# Co4Ni2Ru (Cm): finding the biaxial strain in the (010) plane that gives the wanted volume per atom

We calculate the volume per atom of Co4Ni2Ru (Cm) with PBEsol in VASP at several values of the biaxial strain in the (010) plane, and stop when it reaches 10.943 Å³ within 0.020 Å³. We restrict the search to -1.6, -0.8, 0, +0.8 and +1.6 %, since the setup allows runs at these settings only.

At +1.6 %, the first calculation yields 11.074 Å³. The current value is too high, and stretching a crystal usually gives it more volume. The next run therefore uses 0 % and returns 10.836 Å³. The last two runs define a straight line that meets the target at roughly +0.72 %. We take +0.8 %, the nearest available setting, and obtain 10.954 Å³. The value is close enough to 10.943 Å³, so no further runs follow.